Goal: a band gap of 3.06 eV for ZrHfCl8 (P2), within 0.05 eV, set by pressure. All runs are PBE+rVV10L calculations in VASP 6.6.1. Geometries come from an earlier relaxation with PBE+D3(BJ). Only the following settings are available for runs: 0, 2, 4 and 8 GPa.

Run 1 is at 0 GPa: 3.58 eV. The first run already used a setting at the end of the range, and its value came out too high. That leaves only the settings on one side of it, so the next run uses 4 GPa. It gives 3.17 eV.

Continuing in the same direction to 8 GPa gives 2.90 eV. Look at 4 GPa and 8 GPa. No other setting lies between them. The target of 3.06 eV falls between their results. But both results miss the tolerance. So the search ends with 4 GPa as the closest, at 3.17 eV. Drawing a straight line between the two results gives about 5.6 GPa.